Which of 11 crystals of two elements has a minimum direct gap of 6.7 eV, to within 0.3 eV? To answer this, the minimum direct gap is calculated for one candidate at a time, with G0W0@r2SCAN in VASP. All structures had first been relaxed with r2SCAN+D3(BJ), and the calculations were then done on them.

The table below gives the mean atomic mass of each candidate, which is known in advance.

| candidate | structure | mean atomic mass (u) |
|---|---|---|
| MoF6 | Pnma | 30 |
| RuO4 | C2/c | 33 |
| GaSe | P6_3mc | 74 |
| ZrS2 | R-3m | 52 |
| SiF4 | C2/c | 21 |
| WS2 | R3m | 83 |
| H11C19 | P2_1/c | 8 |
| SnF4 | C2/c | 39 |
| GeF4 | C2/c | 30 |
| PbF4 | C2/c | 57 |
| AuCl3 | P2_1/c | 76 |

Within crystals of two elements, earlier calculations suggest that a higher mean atomic mass usually comes with a smaller minimum direct gap. That tendency guides which candidate is tried next. Starting with AuCl3, we obtain a minimum direct gap of 3.3 eV. The result is below the target. We therefore move to a lower mean atomic mass and take ZrS2 (52 u), which gives 2.6 eV. Contrary to the rule of thumb, ZrS2 takes us further from the target. Clearly mean atomic mass is not the only factor, and we continue. As the result lies below the target, the next choice is SiF4, with a lower mean atomic mass of 21 u. It gives 13.2 eV. The last two results, taken on a straight line, point to a mean atomic mass of about 40 u. We therefore take SnF4, whose mean atomic mass of 39 u is nearest, and obtain 6.7 eV. The result fits the target, so this is the crystal in question. In all, four runs were made.